The question is which pressure gives LiTa2HO6 (R3) a mean nearest-neighbour distance of 1.7243 Å, allowing a deviation of 0.0070 Å. I answer it with MACE, at the MACE-MPA-0 level. I can only run calculations at the following settings: 0, 5, 10 and 20 GPa.

Beginning with 0 GPa, I get 1.7820 Å. Because pressure usually brings the atoms closer together, a value that is too high tells me which side to search. I choose 10 GPa and obtain 1.7429 Å.

That moved toward the target without reaching it. I continue in the same direction to 20 GPa and get 1.7091 Å. No available setting meets the target. The neighbouring settings 10 GPa and 20 GPa give results on either side of 1.7243 Å, and neither is close enough. I report 20 GPa as the closest, with 1.7091 Å, and estimate by linear interpolation that the target would be reached at about 15.5 GPa.